Among 10 films that contain magnesium, we look for one with a work function of 3.923 eV within 0.040 eV. PBEsol calculations in VASP handle one candidate after the other.

Earlier calculations supply these values of the mean nearest-neighbour distance for the candidates:

```
candidate       crystal structure                     film  mean nearest-neighbour distance (Å)
MgZnO2(100)                  Pmmn                    4.5 Å                               2.0666
MgAl2Cu(001)                 Cmcm                    7.1 Å                               2.4987
Mg5Pb(10-10)                P-62m                    9.6 Å                               3.0986
Mg2ZnCuO4(001)                  –  12 Å, Cu at the surface                               2.0541
Ba3Mg8In4(100)                  –   7 Å, Mg at the surface                               3.0474
LiMg7(11-20)                P-6m2                    7.9 Å                               3.0771
MgNi(110)               CsCl type                    6.4 Å                               2.5417
Li2MgTl(110)              Heusler                    7.1 Å                               2.8265
LiMg2Pt(110)              Heusler                    9.0 Å                               2.6883
MgSc2Ga2(100)              P4/mbm                   10.9 Å                               2.7252
```

Among films that contain magnesium, a larger mean nearest-neighbour distance mostly goes with a smaller work function, according to earlier results. The search uses this to pick candidates. The first candidate is Li2MgTl(110), with a work function of 3.669 eV. Since the value is too low, we move to a smaller mean nearest-neighbour distance and calculate LiMg2Pt(110) (2.6883 Å), which yields 3.921 eV. That matches the target of 3.923 eV within the tolerance, and the search ends after two runs.